The target is a minimum direct gap of 2.56 eV for PbO (single layer), with a tolerance of 0.01 eV. The setting varied is biaxial strain in its plane. Each run is a PBEsol calculation in VASP 6.6.1. The choice of setting is limited to 0, +0.5, +1 and +1.5 %.

At +1.5 %, the first result is 2.43 eV.

An extreme setting was tried first. The value it gave was too low. Only one direction is left open. With +0.5 %, the value is 2.56 eV.

That is within the allowed distance from 2.56 eV. The search is complete.